### Elastic constant C33 of crystals of space group P3m1: screening for a target value

One candidate at a time, SevenNet-l3i5+D3(BJ) calculations in SevenNet are used to find which of 12 crystals of space group P3m1 reaches an elastic constant C33 of 139.65 GPa, to within 10.00 GPa. From earlier calculations, the mean nearest-neighbour distance is available for every candidate. These values are tabulated below.

| candidate | mean nearest-neighbour distance (Å) |
|---|---|
| LaAgTeO | 2.44 |
| GaAlP2 | 2.35 |
| HfSiC2 | 1.95 |
| GaAlN2 | 1.91 |
| MgZnSe2 | 2.48 |
| Sn3SeS5 | 2.60 |
| GaAlAs2 | 2.45 |
| GaInN2 | 2.00 |
| HfSi5C6 | 1.90 |
| MgHgS2 | 2.47 |
| Al4SbAs3 | 2.49 |
| TiSnSe2S2 | 2.55 |

The selection was guided by earlier results for crystals of space group P3m1, according to which those with a larger mean nearest-neighbour distance mostly have a lower elastic constant C33.

For GaAlP2, taken first, the elastic constant C33 is found to be 176.46 GPa. Since the result is too high, LaAgTeO follows, its mean nearest-neighbour distance being larger at 2.44 Å. It gives 134.24 GPa. The crystal sought is therefore this one. No further candidates were examined.